To pin down the strain along [010] under uniaxial stress at which NaCO2 (P2_1/c) had a minimum direct gap of 3.35 eV, within 0.01 eV, a series of PBEsol runs was made in VASP 6.6.1. Only a fixed set of settings was available for the simulations: -1, -0.5, 0, +0.5 and +1 %.

The first run, at 0 %, gave 3.39 eV. The value was above the target, but one run gave no direction, so the next was made at −1 %, giving 3.44 eV. Fitting a straight line to the last two runs gave an estimate of about +0.80 %. The closest available setting was +1 %, and it yielded 3.35 eV. That settled it. The result lay within the tolerance, and three runs had been enough.

For reference, the runs appear below in the sequence in which they were performed.

| strain (%) | minimum direct gap (eV) |
|---|---|
| 0 | 3.39 |
| −1 | 3.44 |
| 1 | 3.35 |